Using RPBE in PySCF, we look for the share of S replaced by Te that brings the band gap of PtSeS (single layer) to 1.60 eV, with a tolerance of 0.02 eV. For the geometry, we relied on structures that had already been relaxed with PBEsol. The available settings are limited to 0, 25, 50, 75 and 100 %.

The first run, at 50 %, gives 1.21 eV. Too low so far. To see which way the value moves, we make a second run at 75 %, which gives 1.20 eV. The last step went the wrong way, so we try 0 %, on the other side. It gives 1.61 eV. That is within the tolerance, so the search ends here. Between the runs, the value would pass exactly 1.60 eV at about 1.3 %, judging by interpolation.